# Strain along [001] under uniaxial stress and the band gap of CaSiO3 (cubic perovskite)

This section asks one question. What strain along [001] under uniaxial stress gives CaSiO3 (cubic perovskite) a band gap of 3.96 eV, within 0.01 eV? Runs with LDA (VWN) in FLEUR settle it. The geometries come from an earlier relaxation with HSE06. Only the settings -4.5, -3, -1.5 and 0 % are available for runs.

A first run at -3 % gives 4.04 eV. The value is too high. A single run gives no direction, so we try 0 %. The result is 3.90 eV.

By a linear estimate from the last two runs, the target lies near -1.3 %. The closest setting is -1.5 %. Its result is 3.96 eV. This matches the target within the tolerance, so the search ends after three runs.

The table shows the full set of runs in their original order.

```
strain (%)  band gap (eV)
-3                   4.04
0                    3.90
-1.5                 3.96
```